### Target volume per atom of GaN (wurtzite) and the strain along [1-100] under uniaxial stress that yields it

This section determines the strain along [1-100] under uniaxial stress that gives GaN (wurtzite) a volume per atom of 11.231 Å³, within 0.010 Å³, from PET-MAD-S 1.6 calculations in UPET. The available settings are limited to -2.4, -1.2, 0, +1.2 and +2.4 %.

The first run, at 0 %, gives 11.369 Å³. We know that stretching a crystal usually gives it more volume. As the present value is too high, the search continues with -1.2 % and obtains 11.298 Å³. A linear estimate from the last two runs places the target near -2.3 %. We run the closest available setting, -2.4 %, and obtain 11.228 Å³. The search therefore ends after three runs, since the result falls within the tolerance.

The next table records the complete sequence of runs described in this section, in the order in which we made them.

| strain (%) | volume per atom (Å³) |
|---|---|
| 0 | 11.369 |
| -1.2 | 11.298 |
| -2.4 | 11.228 |